### Mean nearest-neighbour distance among crystals of space group P6_3/mmc that contain palladium

Which of 11 crystals of space group P6_3/mmc that contain palladium has a mean nearest-neighbour distance of 2.445 Å, within 0.010 Å? The mean nearest-neighbour distance is calculated with SevenNet-l3i5 in SevenNet, one candidate at a time.

The following table gives the mean atomic mass, known in advance, for all candidates:

```
candidate  mean atomic mass (u)
NiPdGe                       79
Ni2Pd                        75
CoPdSi                       64
Ni3Pd                        71
Fe2Pd                        73
Pd                          106
LaInPd2                     117
Pd2Ge                        95
PdPtSi                      110
Pd2Si                        80
PdPt2                       166
```

Among crystals of space group P6_3/mmc that contain palladium, those with a higher mean atomic mass mostly have a larger mean nearest-neighbour distance. We use this trend to choose the next candidate. First comes Fe2Pd. The calculated mean nearest-neighbour distance is 2.506 Å. Since the result is too high, the next choice is CoPdSi, with a lower mean atomic mass of 64 u. The calculation gives 2.436 Å. Its result lies within the tolerance of the target value, 2.445 Å. This crystal is the one sought.